**Finding the share of P replaced by Sb that gives LiZnP (half-Heusler) a chosen volume per atom**

The volume per atom of LiZnP (half-Heusler) is to be brought to 16.64 Å³, within 0.30 Å³, by a suitable choice of share of P replaced by Sb. The calculations use PET-MAD-S 1.6 in UPET. The choice is limited to 0, 25, 50, 75 and 100 %, since these are the only settings at which runs can be made.

The search starts at 50 %, with a result of 18.21 Å³. With the result too high and only one point so far, a second run at 0 % is needed. It yields 15.51 Å³.

A straight line through the last two runs reaches the target at about 21 %. The nearest available setting is 25 %, which gives 16.83 Å³. This meets the target of 16.64 Å³ within the tolerance, and no further runs are needed.